# Finding a prescribed mean nearest-neighbour distance within crystals that contain nitrogen

Which of 9 crystals that contain nitrogen has a mean nearest-neighbour distance of 2.0957 Å, to within 0.0090 Å? To answer this, the mean nearest-neighbour distance is calculated for one candidate at a time, with PBE in Quantum ESPRESSO 7.5.

As a guide, the table below shows the mean atomic mass of each candidate, known beforehand.

| candidate | mean atomic mass (u) |
|---|---|
| Sc2Al3InN6 (Cm) | 31 |
| Hf4Cr2CN (P-3m1) | 105 |
| Ti3V3C2N4 (C2/m) | 31 |
| TiTaN2 (Imm2) | 64 |
| Sc3Al2N5 (C2/m) | 26 |
| ZrHf3N4 (R-3m) | 85 |
| Sc2AlIn3N6 (Pmmm) | 45 |
| ScAlIn2N4 (I-42m) | 45 |
| Ti8V2C3N3 (P3m1) | 35 |

Among crystals that contain nitrogen, a higher mean atomic mass has mostly gone together with a larger mean nearest-neighbour distance in earlier results, and this is used to choose among the candidates. Starting with TiTaN2, we obtain a mean nearest-neighbour distance of 2.1906 Å. Since the value exceeds the target, the next candidate should have a lower mean atomic mass. This is Sc2AlIn3N6, at 45 u, which yields 2.2464 Å. The result for Sc2AlIn3N6 runs against the expected tendency and moves away from the target. Other things besides mean atomic mass must play a part, so the search continues. As the result lies above the target, the next choice is Sc3Al2N5, with a lower mean atomic mass of 26 u. It gives 2.0902 Å. Since this agrees with 2.0957 Å, the crystal sought has been found, after three runs.